Which biaxial strain in its plane gives HfS2 (single layer) a maximum zone-centre phonon frequency without LO shift of 328 cm⁻¹, within 2 cm⁻¹? We find out by calculation with r2SCAN in VASP 6.6.1. Only the settings -1.5, 0, +1.5 and +3 % are open to us.

The search starts at -1.5 %, which gives 340 cm⁻¹.

The search starts at the edge of the range of settings. That first value is already too high. So every remaining candidate lies on one side. Next comes +1.5 %. The result is 319 cm⁻¹.

Draw a straight line through the last two results. It meets the target near +0.2 %. We run the nearest setting, 0 %, and get 329 cm⁻¹.

That result is close enough to the target of 328 cm⁻¹. The search stops here.